Search over biaxial strain in the (001) plane for a target density in GeSnSb4Te8 (Cm)

Goal: find the biaxial strain in the (001) plane at which GeSnSb4Te8 (Cm) has a density of 6.44 g/cm³ within 0.02 g/cm³, using PBEsol calculations in VASP. At settings other than -2.4, -1.2, 0, +1.2 and +2.4 %, no runs can be done.

At 0 %, the first run gives 6.26 g/cm³. It is known that stretching a crystal usually lowers its density. With the current value too low, that points to -2.4 %, and the run there gives 6.45 g/cm³. This falls within the tolerance, so the search for 6.44 g/cm³ ends with two runs. For exactly 6.44 g/cm³, interpolation gives about -2.27 %.